The aim here is a volume per atom of 11.515 Å³ for LiC (Immm), accurate to 0.300 Å³, and the setting to vary is the share of Li replaced by Na. All runs use r2SCAN in the unnamed code. It is worth stating the constraint explicitly: the only settings available for runs are 0, 33.3, 50, 83.3 and 100 %.

Starting at 83.3 %, we find 16.689 Å³.

That is too high, and from one run we cannot tell which way to go. So we try 33.3 % as well, which gives 14.438 Å³.

We are closer, though not yet there. Continuing to 0 %, we find 11.660 Å³.

With this the target of 11.515 Å³ is reached within the tolerance, and the search ends after three runs.